Target mean nearest-neighbour distance of FeSeS (Pmn2_1): search over the biaxial strain in the (100) plane

We search for the biaxial strain in the (100) plane that gives FeSeS (Pmn2_1) a mean nearest-neighbour distance of 2.2665 Å within 0.0030 Å. The mean nearest-neighbour distance is calculated with PBEsol in VASP. Only the settings -2.4, -1.2, 0, +1.2 and +2.4 % are available for calculation.

A first calculation at -2.4 % gives 2.1987 Å. The search has so far given a value that is too low. We used the fact that stretching a crystal usually moves its atoms apart to choose the next setting. That setting is 0 %. The result is 2.2464 Å. A linear estimate gives about +1.0 %. The nearest setting that can be used is +1.2 %. It gives 2.2681 Å. The deviation from 2.2665 Å is within the tolerance. In total, the search took three runs.